The question taken up next concerns FeGe2 (I4/mcm): which biaxial strain in the (110) plane gives it a volume per atom of 14.60 Å³, to within 0.02 Å³? It is settled by calculations with CHGNet 0.3.0 in the chgnet package. Calculations are available at -2, -1, 0, +1 and +2 % and at no other settings.

We begin at 0 %, where the calculation yields 14.41 Å³. The value so far is too low. Since stretching a crystal usually gives it more volume, the next setting is +1 %, which gives 14.49 Å³. According to a straight line through the two most recent results, the target lies at about +2.4 %. Since the nearest setting available is +2 %, the next run is made there and gives 14.61 Å³. That is close enough to the target of 14.60 Å³, so no further run is needed.

For reference, the table below lists every run in the sequence in which it was made.

| strain (%) | volume per atom (Å³) |
|---|---|
| 0 | 14.41 |
| 1 | 14.49 |
| 2 | 14.61 |